## Biaxial strain in its plane required for a given band gap of Hf3Se5S (single layer)

For Hf3Se5S (single layer), the biaxial strain in its plane is varied until the band gap equals 0.822 eV within 0.010 eV. Each run uses PBE in VASP. The available settings are restricted to 0, +0.8, +1.6 and +2.4 %.

The search starts at +1.6 %, which gives 0.912 eV. The result exceeds the target, and one run gives no direction. The second run, at +0.8 %, yields 0.821 eV. The result matches 0.822 eV within the tolerance. The search ends here. Interpolated between the calculated points, exactly 0.822 eV lies at about +0.809 %.